Question: what share of Ta replaced by V gives TaNbC2 (C2/m) a density of states near the Fermi level of 0.428 states/eV per atom, within 0.007 states/eV per atom? The runs below use PBE as implemented in CP2K. Runs are available at 0, 33.3, 66.7 and 100 % and at no other settings.

My first run is at 33.3 %. It gives 0.384 states/eV per atom. The value falls short of the target. With only one run I cannot tell which way to go, so I try 0 %, which gives 0.332 states/eV per atom.

From a straight line through the last two points, the target lies at roughly 61 %. I use 66.7 % and get 0.424 states/eV per atom. This meets the target within the tolerance, which ends the search after three runs.

Table of runs, in order of execution:

| share replaced (%) | DOS within 0.4 eV of the Fermi level (states/eV per atom) |
|---|---|
| 33.3 | 0.384 |
| 0 | 0.332 |
| 66.7 | 0.424 |